PBEsol calculations in VASP are used to find the strain along [11-20] under uniaxial stress at which the uniaxial stress of K6ZnS4 (P6_3mc) equals -0.54 GPa to within 0.05 GPa. Runs are available at -1.5, -0.75, +0.75 and +1.5 % and at no other settings.

At +1.5 %, the starting point, the calculation yields 0.50 GPa. The value obtained so far is too high. Since more stretching needs more tensile stress, the next run uses +0.75 %, which gives 0.25 GPa.

The linear estimate from the last two runs is about -1.62 %. The nearest setting we can use is -1.5 %, and it gives -0.53 GPa. The result is close enough to the target of -0.54 GPa, and no further runs are needed.